Which of 12 crystals of three elements has a density of 5.0 g/cm³, to within 0.2 g/cm³? To answer this, the density is calculated with PBE+D3(BJ) in GPAW for one candidate at a time.

The mean atomic mass of each candidate, already known, is listed in the following table.

\begin{tabular}{lr}
\hline
candidate & mean atomic mass (u) \\
\hline
InBN2 (P-4m2) & 38.4 \\
Hf2TiSe6 (R-3) & 97.6 \\
Ta2ZnS4 (P-3m1) & 79.4 \\
In2SeS (P-3m1) & 85.2 \\
Mo2TeS3 (P3m1) & 69.3 \\
SiSeS (Pbam) & 46.4 \\
GaAuTe2 (P4/nmm) & 130.5 \\
MgAl2C2 (P-3m1) & 20.5 \\
NbBiSe4 (Pmn2\_1) & 103.0 \\
HfWSe4 (P-6m2) & 113.0 \\
Mg2PI (R3m) & 51.6 \\
Zr2Te3Se (P3m1) & 107.4 \\
\hline
\end{tabular}

Previous results for crystals of three elements indicate that the density is mostly higher where the mean atomic mass is higher. This relation informs the selection.

Mg2PI is calculated first and gives 3.0 g/cm³. To raise the result, the search moves to a higher mean atomic mass, selecting In2SeS (85.2 u). The value obtained is 5.1 g/cm³. With this value, the crystal meets the target of 5.0 g/cm³ and the search is complete after two runs.